Calculations with vdW-DF-C09, done in SIESTA, are used to find the biaxial strain in the (0001) plane at which the density of Zr2Hf3N5 (R-3m) comes to 11.329 g/cm³, within a tolerance of 0.010 g/cm³. For reference, the available settings are -1.5, -1, -0.5 and 0 %, and no others.

At -1 %, the first calculation yields 11.305 g/cm³.

So far the result is too low, and stretching a crystal usually lowers its density. The search therefore continues with -1.5 %, and the value becomes 11.371 g/cm³. Between -1.5 % and -1 %, two adjacent settings, the result passes the target of 11.329 g/cm³ without landing within the tolerance. The nearer one is -1 %, which gives 11.305 g/cm³. A linear estimate places the target at about -1.18 %.